Question: at which strain along [100] under uniaxial stress does the mean nearest-neighbour distance of Nb2VWO8 (Pm) reach 1.972 Å, within 0.001 Å? Calculations with PBEsol in the unnamed plane-wave code answer it. Runs are available only at -3, -1.5, 0, +1.5 and +3 %.

The first run is at 0 %. It gives 1.969 Å.

So far the value is too low. The search moves to +3 % because stretching a crystal usually moves its atoms apart. Result: 1.976 Å.

By a straight line through the last two results, the target lies near +1.3 %. So the next run is at +1.5 %. It gives 1.972 Å.

This is within the tolerance. The search ends.